Target: a formation energy of -2.41 eV/atom, within 0.08 eV/atom, among 16 crystals that contain caesium. Candidates are calculated sequentially with PBE in VASP.

The candidates and their volume per atom, as found in earlier calculations, are as follows.

```
candidate       structure  volume per atom (Å³)
CsRbSnCl6           F-43m                 32.96
Cs3KAg2Sb2             Pm                 41.88
CsCrS2               R-3m                 23.31
CsGaTeSe             Fmmm                 35.96
Cs4Sb3P3               Cm                 45.75
CsAuC2N2              R-3                 31.51
Cs2TlBiF6           Fm-3m                 24.64
Cs2NiP2              Cmcm                 30.65
Cs5RbBr2O2         I4/mmm                 39.81
CsAu3SbCl            P3m1                 35.73
CsAgAuCl3            Ama2                 34.50
Cs2TlNiF6           Fm-3m                 18.95
CsRb3Pd2Bi2As2       Amm2                 36.59
CsLiTa2O6            Pmm2                 19.48
Cs2PbCl6            Fm-3m                 35.27
CsP4F13               I-4                 18.89
```

Among crystals that contain caesium, a larger volume per atom has mostly gone with a higher formation energy in earlier results. The search uses this to decide which candidate to try. The search starts with CsAu3SbCl. Its formation energy comes out at -0.36 eV/atom. The result lies above the target. We therefore move to a smaller volume per atom and try CsP4F13 (18.89 Å³), which gives -2.40 eV/atom. This is the crystal the search was looking for, so it ends here.